Calculations with r2SCAN+D3(BJ) in VASP are carried out at several values of the number of layers until the band gap of SnSeS (P3m1) lies within 0.04 eV of 0.53 eV. Only the settings 1, 2, 3 and 5 layers may be used for the runs.

The initial run is made at 3 layers and gives 0.94 eV. The value exceeds the target. As one run does not reveal the direction, 5 layers is tried next, giving 0.52 eV. The result meets the target within the tolerance, and the search stops here, after two runs.